This section searches 13 crystals that contain lead for a volume per atom of 30.86 Å³, with a tolerance of 1.00 Å³. The volume per atom of each candidate is computed in turn with GPAW at the PBEsol+D3 level.

For all candidates the mean atomic mass is known in advance. The values are:

| candidate | structure | mean atomic mass (u) |
|---|---|---|
| CsPbI3 | cubic perovskite | 144.2 |
| Ba3PbO | Pm-3m | 127.0 |
| Cs2CdPbF6 | Fm-3m | 69.9 |
| Si3Ge2PbC2 | P3m1 | 57.6 |
| CaSn2PbO6 | P4/mmm | 58.1 |
| Cd2SnPbP4 | I-4 | 84.3 |
| PbGeO3 | cubic perovskite | 65.6 |
| CsPbF3 | cubic perovskite | 79.4 |
| Cs2CdPbI6 | Fm-3m | 134.7 |
| ZnBePb2As4 | I-42m | 98.6 |
| MgPbAs2 | P3m1 | 95.3 |
| Cs2CdPbH6 | Fm-3m | 59.1 |
| Cs2CdPbCl6 | Fm-3m | 79.8 |

For crystals that contain lead, earlier results indicate that the volume per atom is mostly larger when the mean atomic mass is higher. This rule guided the next choice.

Starting with PbGeO3, the calculated volume per atom is 11.26 Å³. The value is below the target, and Ba3PbO, with a higher mean atomic mass of 127.0 u, is tried next. It gives 31.47 Å³. This is the crystal being searched for, and the search ends after two runs.